Among 11 crystals that contain potassium, which one has a shear modulus equal to 88.1 GPa, to within 0.5 GPa? We answer this by calculating the shear modulus of candidates in turn, using PET-OMAD-S in UPET. We begin with the volume per atom of each candidate, known from previous calculations and set out below.

```
candidate      structure  volume per atom (Å³)
K6ZnCdH10          I-42m                 17.54
K4ZnP2              R-3m                 33.16
KLaAsCl              R3m                 30.99
KNa3Mg4Sb4          I4mm                 28.09
KNbO2           P6_3/mmc                 12.43
K3LiI4             Pm-3m                 39.56
K2Pt        antifluorite                 34.88
K3Bi            P6_3/mmc                 44.05
K4CdBi2             R-3m                 45.67
KZnSb           P6_3/mmc                 30.43
K4ZnAsP              R3m                 34.31
```

Earlier results for crystals that contain potassium show that those with a larger volume per atom mostly have a lower shear modulus. We use this to guide the choice.

Starting with K3Bi, the calculation gives 6.2 GPa. The result is below the target. The next candidate should have a smaller volume per atom, and KNbO2, at 12.43 Å³, gives 88.1 GPa. So this is the crystal we were seeking, and no further candidates need be examined.